## Finding the biaxial strain in the (0001) plane that gives Li2TaNbO6 (R3) the wanted strain normal to the plane

I wanted to find the biaxial strain in the (0001) plane at which Li2TaNbO6 (R3) had a strain normal to the plane of -0.950 %, to within 0.100 %, and ran PBE calculations in VASP to find it. The set of settings open to calculation was -2.4, -1.2, +1.2 and +2.4 %, and nothing else.

The starting point was -1.2 %, and the run there gave 0.726 %. With the result too high, I used the fact that a crystal that is stretched in a plane usually gets thinner across it to pick the side of the next step. +2.4 % gave -1.234 %. Since the target fell between the values at -1.2 % and +2.4 %, I tried +1.2 %, which lies in between. That gave -0.645 %. Neither +1.2 % nor +2.4 % gave a result within the tolerance, although these two neighbouring settings straddled -0.950 %. Interpolating linearly between them gave about +1.8 %. Of the two, +2.4 % came closest with -1.234 %.